To find the pressure that brings the mean nearest-neighbour distance of GaB3P2N2 (Amm2) to 1.764 Å (within 0.001 Å), I ran a series of PET-OMat-S calculations in UPET 0.3.1. The only settings I can do runs at are 0, 1.5, 3 and 4.5 GPa.

First I tried 0 GPa. That gives 1.769 Å.

At this point the value is too high. Since pressure usually brings the atoms closer together, I moved to 3 GPa, which gave 1.764 Å. That is within the tolerance, so I stopped there.